A search through crystals of three elements for a given longitudinal speed of sound

There are 11 crystals of three elements to choose from. We look for one with a longitudinal speed of sound of 5.1 km/s, within 0.2 km/s. The longitudinal speed of sound is calculated with PET-OMat-S in UPET, one candidate at a time.

The table below lists the candidates with their known mean atomic mass.

```
candidate     structure  mean atomic mass (u)
V2CrRh5              Cm                    84
Li4MoO4            I4/m                    21
TaNiSi     half-Heusler                    89
Nb3V2N5          I4/mmm                    45
FeNi2Mo          P4/mmm                    67
In4BSb5              Cm                   108
Ge3Pb4C            Amm2                   132
MnCoB2           P2_1/m                    34
HfV3O8             Pmmm                    38
YSc2N3             C2/m                    37
ZrHf3N2            Amm2                   109
```

Among crystals of three elements, a higher mean atomic mass mostly goes with a lower longitudinal speed of sound. This is known from earlier results. It guides the choice of candidates.

The first calculation is for YSc2N3. It gives 8.5 km/s.

This is too high. So we pick a crystal with a higher mean atomic mass: ZrHf3N2, with 109 u. It gives 5.2 km/s.

The value agrees with 5.1 km/s within the tolerance. So this crystal is the one we wanted.